**Searching crystals of three elements for a chosen minimum direct gap**

We search among 15 crystals of three elements for one with a minimum direct gap of 0.5 eV. A difference of 0.1 eV is allowed. Each candidate is calculated in turn with PBEsol in Quantum ESPRESSO 7.5. The volume per atom of every candidate is known from earlier calculations. Here they are.

| candidate | volume per atom (Å³) |
|---|---|
| Na2ClF (R-3m) | 17.042 |
| BaPH (R3m) | 23.649 |
| HfSi5N8 (F-43m) | 9.163 |
| CdSb2O6 (P-31m) | 12.921 |
| Ga5B2N7 (R3m) | 9.818 |
| BaGeO3 (P6_3/mmc) | 13.899 |
| CsZnP (P-6m2) | 27.128 |
| Li2CuCl3 (P-3m1) | 16.041 |
| InAgO2 (P6_3/mmc) | 14.662 |
| ZnCd7Se8 (P3m1) | 27.494 |
| Mg6ZnO7 (R-3m) | 9.408 |
| B3AsP2 (P3m1) | 12.235 |
| In2BP3 (Imm2) | 19.834 |
| Al6AsP5 (P-4m2) | 20.822 |
| Na3NbS4 (I-43m) | 22.106 |

The volume per atom helps us here. In earlier results for crystals of three elements, crystals with a larger volume per atom mostly had a smaller minimum direct gap. First we calculate Mg6ZnO7. Its minimum direct gap is 3.5 eV. This is too high. So we pick a crystal with a larger volume per atom: Na3NbS4, with 22.106 Å³. It gives 1.7 eV. Too high. We need a larger volume per atom, so we take ZnCd7Se8 (27.494 Å³). It gives 0.5 eV. With this crystal the search is complete.